## Choice of biaxial strain in the (100) plane for a target mean nearest-neighbour distance of V2FeRu (P4/mmm)

Target: a mean nearest-neighbour distance of 2.5258 Å for V2FeRu (P4/mmm), within 0.0008 Å. The biaxial strain in the (100) plane is varied, and each run is calculated with CHGNet 0.3.0 in the chgnet package. Runs can be made at -1.6, -0.8, 0, +0.8 and +1.6 % and at no other settings.

A first run at 0 % gives 2.5205 Å. Because stretching a crystal usually moves its atoms apart, a value that is too low points to the next setting, +1.6 %. It gives 2.5274 Å. With the target bracketed by 0 % and +1.6 %, the run at +0.8 % gives 2.5233 Å. Settings +0.8 % and +1.6 % are neighbours, and their results lie on either side of the target, 2.5258 Å. Neither is within tolerance, so no setting qualifies. The closest result is 2.5274 Å, for +1.6 %, and a straight line between the two reaches the target at about +1.29 %.